This entry seeks the strain along [100] under uniaxial stress at which TaW (Cmmm) has a uniaxial stress of -7.3 GPa. A deviation of 1.0 GPa is accepted. The runs use PBEsol in VASP. The permitted settings are -3, -1.5, +1.5 and +3 %. Runs at other settings are not possible.

A first calculation at -3 % yields -9.0 GPa. The value so far is too low. It is known that more stretching needs more tensile stress. The next setting is chosen on the side this points to. That setting is +1.5 %. It gives 3.5 GPa. The target falls between the runs at -3 % and +1.5 %. The next run is placed at -1.5 %. The result is -4.2 GPa. The results for -3 % and -1.5 % straddle -7.3 GPa. The two settings are neighbours, so no setting lies between them. Neither result is close enough. The closest setting is -3 %, with a value of -9.0 GPa. The target would be reached at about -2.5 % on a straight line.